To find the strain along [001] under uniaxial stress at which Zr3N2O3 (Cmcm) has a transverse strain of −0.197 % (within 0.020 %), calculations were run with PBEsol using VASP 6.6.1. Within this data set, results can only be looked up at -1, -0.5, +0.5 and +1 %.

At +0.5 %, the first calculation gives −0.120 %.

The current value is too high, and a crystal that is stretched in one direction usually shrinks across it. The search therefore moves to +1 %, which gives −0.240 %. No available setting gives a result close enough to −0.197 %. The target lies between the results of two neighbouring settings, +0.5 % and +1 %, and neither is within the tolerance. +1 % comes closest, with −0.240 %. On a straight line between the two results, the target falls at about +0.82 %.